Which of 12 crystals that contain indium has an effective hole mass of 0.572 mₑ, within 0.070 mₑ? We calculate the effective hole mass with rSCAN in VASP 6.6.1, one candidate at a time.

Earlier calculations give the band gap of each candidate, listed in the table below.

```
candidate      structure  band gap (eV)
ScAlIn2N4             Pm            1.6
Al2GaInP4            R3m            1.5
LiInTe2            I-42d            1.9
ScInO3              C2/m            3.5
In4AsP3               Cm            0.8
Al2GaIn2Sb5           Cm            0.7
InP          zinc blende            1.0
GaInP2             P-4m2            1.3
Al3InP4              R3m            1.5
Al2GaInSb4           R3m            0.4
In3As2P             P3m1            0.3
YGaIn2N4              Pm            1.0
```

Among crystals that contain indium, earlier results show the effective hole mass mostly rising with the band gap: a larger band gap usually means a larger effective hole mass. This guides the search.

Starting with ScInO3, we get an effective hole mass of 2.729 mₑ.

Too high. Next is GaInP2, whose band gap is smaller, at 1.3 eV. Its result is 0.197 mₑ.

A straight line through the last two results puts the target at a band gap of about 1.6 eV. Of the remaining candidates, ScAlIn2N4 (1.6 eV) comes nearest, and it gives 0.547 mₑ.

That meets the target of 0.572 mₑ within the tolerance, so this is the crystal we wanted.